The pressure at which MoSiC2 (P-4m2) reaches the lattice parameter a I was after

My question here is simple: what pressure brings the lattice parameter a of MoSiC2 (P-4m2) to 3.1064 Å, give or take 0.0020 Å? To find out, I ran SevenNet-0 calculations in SevenNet. The settings available to me were limited to 0, 2.5, 5 and 7.5 GPa.

At 0 GPa, the result is 3.1296 Å.

So far the value was too high. It is well established that pressure usually shortens the lattice parameters, so the next setting to try was 5 GPa, and it gave 3.1071 Å. Since this is within the tolerance, there was no need for another run.